**Tuning the density of AlN (wurtzite) through the biaxial strain in the (10-10) plane**

We ask at which biaxial strain in the (10-10) plane the density of AlN (wurtzite) reaches 3.37 g/cm³ within 0.01 g/cm³, and answer this with r2SCAN+D3(BJ) calculations in the unnamed code. We compute this quantity only at -2.4, -1.6, -0.8 and 0 %.

We start at 0 % and obtain 3.30 g/cm³. With the current value too low, we turn to -0.8 %, because stretching a crystal usually lowers its density. This run yields 3.34 g/cm³.

A straight line through the last two runs reaches the target at about -1.40 %. The nearest available setting, -1.6 %, gives 3.38 g/cm³. This result lies within the tolerance, and the search ends.